## The pressure at which Zn4PbSe5 (I4/mmm) reaches the target lattice parameter a

For Zn4PbSe5 (I4/mmm), the lattice parameter a is to be brought to 3.938 Å, within 0.005 Å, by varying the pressure. Calculations with PBE in VASP 6.6.1 supply the values. Only the settings 0, 1.5, 3 and 4.5 GPa can be computed.

At 0 GPa, the starting point, the result is 4.005 Å. The value so far is too high. Since pressure usually shortens the lattice parameters, the next setting is 3 GPa. It gives 3.938 Å. The target was 3.938 Å. This result is within the tolerance, so no further run is needed.